The aim is to find the pressure at which K3Sb (P6_3/mmc) has a minimum direct gap of 2.661 eV, within 0.020 eV. The runs were made with GLLB-SC in GPAW. All structures used here had first been relaxed with r2SCAN. Only the settings 0, 1, 2 and 4 GPa are available for runs.

Starting at 0 GPa, the calculation gives 2.411 eV. The first run used a setting at one end of the available range, and its result was too low. Only settings on one side of it remain, so the next run uses 1 GPa, which gives 2.550 eV. A linear estimate from the last two results places the target near 1.8 GPa, so the next run is at 2 GPa, the closest setting. It gives 2.656 eV. The result lies within the tolerance, and the search stops here.